The band gap of WS2 (P6_3/mmc) and the number of layers needed to hit the target

I wanted to find the number of layers at which WS2 (P6_3/mmc) has a band gap of 0.955 eV (tolerance 0.040 eV), so I ran FLEUR with LDA at several settings. The crystal structures I started from were relaxed with PBE+D3(BJ). Of all the settings, only 1, 2, 3 and 4 layers are open to me for runs.

Starting at 2 layers, I got a value of 1.294 eV.

Since the value was too high and one run says nothing about the direction, I checked 3 layers too and found 1.064 eV.

The last step went the right way but not far enough, so I went on to 4 layers. It gave 0.971 eV.

Close enough to the target, so I stopped here.